Searching films that contain selenium for a wanted electron affinity

We look among 11 films that contain selenium for one with an electron affinity of 3.8 eV, within 0.1 eV. Each candidate is calculated separately with AM05 in SIESTA 5.4.2. Each crystal structure was first relaxed with PBE, and the calculations started from these geometries.

The band gap of every candidate is already known from previous calculations. The values are collected here:

| candidate | crystal structure | film | band gap (eV) |
|---|---|---|---|
| MgCdSe2(11-20) | P3m1 | 4.3 Å | 2.8 |
| ZnSe(110) | zinc blende | 10.1 Å | 1.9 |
| GaSe(11-20) | NiAs type | 7.7 Å | 0.8 |
| Mg4CdSe5(11-20) | R3m | 4.3 Å | 3.0 |
| GaAgSe2(110) | I-42d | 8.6 Å | 1.4 |
| Mg5TeSe3S(100) | Imm2 | 4.3 Å | 2.8 |
| Li3LaSeC(11-20) | P3m1 | 6.1 Å | 1.0 |
| CdHg4Se5(100) | I-4m2 | 4.4 Å | 1.6 |
| InCuSe2(110) | I-42d | 6.2 Å | 0.9 |
| Cd4SeS3(11-20) | P3m1 | 6.4 Å | 2.1 |
| Zn4HgTeSe4(100) | Imm2 | 4.2 Å | 2.0 |

In earlier work on films that contain selenium, crystals with a larger band gap mostly had a smaller electron affinity. We rely on this trend, within films that contain selenium, to pick the next candidate. For MgCdSe2(11-20), the first crystal we calculate, the electron affinity is 3.3 eV. The result is below target, so Cd4SeS3(11-20), with a smaller band gap of 2.1 eV, is next. It gives 3.9 eV. The search ends here, since this is the crystal we wanted.